## Finding the biaxial strain in the (100) plane that gives MnFe4B2P (I4/mcm) the wanted net spin moment per atom

Question: which biaxial strain in the (100) plane brings the net spin moment per atom of MnFe4B2P (I4/mcm) to 0.955 μB, within 0.006 μB? We use PBEsol calculations in CP2K to find out. Pick the setting from this list: -4.5, -3, -1.5 and 0 %. Other values cannot be run.

Run 1 is at 0 %. We get 1.076 μB. Our first run took an end setting. The value came out too high. So we can only move in one direction. We try -1.5 % and get 1.050 μB. We keep going in the same direction. At -3 % we get 1.015 μB. From the last two runs, a straight line points to about -5.6 %. We use -4.5 %, the nearest available setting. The result is 0.954 μB. This lies within the tolerance. The search took four runs.